Finding the strain along [100] under uniaxial stress at which CrNiO4 (Cmcm) reaches a target transverse strain

We look for the strain along [100] under uniaxial stress at which CrNiO4 (Cmcm) has a transverse strain of -0.405 %. A difference of 0.040 % is allowed. The runs use r2SCAN in VASP 6.6.1. The available settings are -1, -0.5, +0.5 and +1 %. Runs at any other setting are not possible.

We start at -0.5 %. The result is 0.207 %. From physics we know that a crystal that is stretched in one direction usually shrinks across it. The current value is too high, so we move to +0.5 %. The result is -0.206 %. Fit a straight line to the last two points. It predicts the target at about +0.98 %. So we try +1 %, which gives -0.405 %. It is within the tolerance. So three runs were enough to reach the target.